I had 17 crystals that contain aluminium and wanted one with a volume per atom of 25.378 Å³, give or take 0.600 Å³. Using PET-OMat-S in UPET, I calculated the volume per atom for one candidate after another.

The table gives the mean atomic mass of each candidate, which I knew beforehand:

```
candidate       structure  mean atomic mass (u)
AlBN2                P3m1                 16.45
TaAl2Ru3           P4/mmm                 89.69
Y2Sc3Al3N8           Pmm2                 31.61
ScAlSb2               R3m                 78.86
GaAlP2             Pmc2_1                 39.66
AlCoNi               I4mm                 48.20
AlIn3O6                R3                 46.74
Al2GaCd3As3Se3         Cm                 76.88
Al3GaSbAs3           Ima2                 62.15
Al4Sb3N              Cmmm                 60.90
AlCu3              P4/mmm                 54.41
Al3FeNi3Ag           P4mm                 52.59
TiNbAlMo            F-43m                 65.93
CeAl3NiPd        P6_3/mmc                 64.36
Al2In4As3P3          Pmm2                 69.24
Hf4Al6CuAu           C2/m                 94.70
Al3As2P              P3m1                 43.63
```

In earlier results for crystals that contain aluminium, a higher mean atomic mass is mostly paired with a larger volume per atom. I used that pattern to decide which candidate to try.

1. I began with ScAlSb2 and got 33.126 Å³.
2. The result is above the target, so I picked Al3FeNi3Ag, whose mean atomic mass is lower at 52.59 u. It gives 12.476 Å³.
3. Drawing a straight line through the last two results, I expect the target near a mean atomic mass of 69.00 u. The closest candidate left is Al2In4As3P3, at 69.24 u, which gives 25.843 Å³.

That meets the target of 25.378 Å³, so this crystal is the one.